**Density of SnSeS (P3m1) and the pressure required for a given value**

This entry determines, by calculations with MACE-MPA-0+D3(BJ) in MACE, the pressure that brings the density of SnSeS (P3m1) to 5.62 g/cm³ within 0.03 g/cm³. Calculations are available at the following settings only: 0, 1, 2, 3 and 4 GPa.

A first run at 0 GPa gives 5.30 g/cm³. The last value was too low, and pressure raises the density. Accordingly, 1 GPa is tried next and yields 5.49 g/cm³. A linear estimate from the last two results places the target near 1.7 GPa. The closest setting that can be used is 2 GPa, which yields 5.64 g/cm³. That result lies within the tolerance, and the search is complete.